The density of KTaO3 (cubic perovskite) should come to 6.908 g/cm³, within 0.007 g/cm³. I search over the strain along [111] under uniaxial stress, with PET-OMat-S in UPET. I have no settings other than -4.5, -3, -1.5 and 0 % to work with.

The first run, at 0 %, gives 6.818 g/cm³. So far the result is too low. I know that stretching a crystal usually lowers its density. That points to −3 %, and there I got 6.911 g/cm³. That meets the target of 6.908 g/cm³, and I end the search. If interpolated between runs, 6.908 g/cm³ falls at about −2.90 %.